# Which pressure gives YGaN2 (P-4m2) the wanted volume per atom

To find the pressure at which the volume per atom of YGaN2 (P-4m2) is 14.67 Å³, within 0.05 Å³, I ran a series of calculations with optB88-vdW in CP2K 2026.2. The settings open to us are 0, 2.5, 5 and 7.5 GPa, and no other values can be run.

To begin with I tried 5 GPa, which gave 14.50 Å³.

The value so far was too low, and since pressure lowers the volume per atom, the next setting had to lie on the side that corrects this. I chose 2.5 GPa, which gave 14.76 Å³. The search ended without a match. The target of 14.67 Å³ lies between the results for the neighbouring settings 2.5 GPa and 5 GPa, but neither comes within the tolerance. 2.5 GPa is the closer one, giving 14.76 Å³. Interpolating linearly between the two, the target would be reached at about 3.4 GPa.